Finding the strain along [0001] under uniaxial stress that gives CoPtO2 (R-3m) a set mean nearest-neighbour distance

At which strain along [0001] under uniaxial stress does CoPtO2 (R-3m) reach a mean nearest-neighbour distance of 1.9337 Å, within 0.0010 Å? r2SCAN calculations in VASP answer this. Runs can be made at -1.5, 0, +1.5 and +3 % only.

The first run, at −1.5 %, gives 1.9144 Å.
The current value is too low. As stretching a crystal usually moves its atoms apart, 0 % is the setting to try next. It gives 1.9239 Å.
Drawing a straight line through the last two results gives roughly +1.5 %. The closest setting, +1.5 %, yields 1.9337 Å.
The result is close enough to 1.9337 Å, so the search is complete after three runs.